The question here is at which biaxial strain in the (111) plane the minimum direct gap of Si (diamond) reaches 2.60 eV, within 0.01 eV. We answer it with revTPSS calculations in VASP. Only the following settings are available for runs: 0, +0.5, +1 and +1.5 %.

The first run, at +1 %, gives 2.53 eV. That is too low, and one run does not tell us which way to go, so we try +0.5 % next. It gives 2.60 eV. The result falls within the tolerance, which completes the search.